This brief records a search among 15 crystals that contain gallium for a band gap of 1.376 eV (tolerance 0.200 eV). Each candidate is calculated in turn with Quantum ESPRESSO 7.5 at the PBE level. Known values of mean atomic mass for the candidates are listed in the following table.

```
candidate,structure,mean atomic mass (u)
K3GaP2,C2/c,41.5
Ga3In3SbAsP4,Pm,72.9
Al3Ga3Bi2SbAs3,Cm,87.9
AlGa2As3,C222,65.2
Sc6GaInN8,Fmm2,35.4
GaF3,R-3c,31.7
GaInS3,C2/m,56.1
ScAl2GaN4,P4mm,28.1
Sc2GaInSe6,P-6m2,74.8
GaPO4,C222_1,27.4
Ga4AsN3,P-43m,49.5
Ga2In2SbAs3,Cm,89.5
Sc4AlGaN6,Pmmn,30.0
MnGaNiAg,P4mm,72.8
GaInCuO4,Imma,44.6
```

The selection is guided by a trend seen in earlier results for crystals that contain gallium: those with a higher mean atomic mass tend to have a smaller band gap.

The first candidate is AlGa2As3, with a band gap of 0.647 eV. The result is too low, so a crystal with a lower mean atomic mass is taken next: GaInS3, with a mean atomic mass of 56.1 u. It gives 0.587 eV. GaInS3 does not follow the expected trend: its result lies further from the target. This shows that mean atomic mass is not all that counts. The search continues. Since the value falls short of the target, the next candidate has a lower mean atomic mass. This is GaInCuO4 (44.6 u), which yields 0.000 eV. The value for GaInCuO4 runs counter to the rule of thumb, moving away from the target. Mean atomic mass is therefore not the sole guide, and further candidates are considered. Being too low, the last result points to a lower mean atomic mass. GaPO4, with 27.4 u, is calculated next and gives 4.423 eV. A linear estimate places the target at a mean atomic mass of about 39.2 u. The closest remaining choice, K3GaP2 with 41.5 u, returns 1.272 eV. Since the value is sufficiently close to the target of 1.376 eV, this is the crystal that was being looked for. The search required five runs.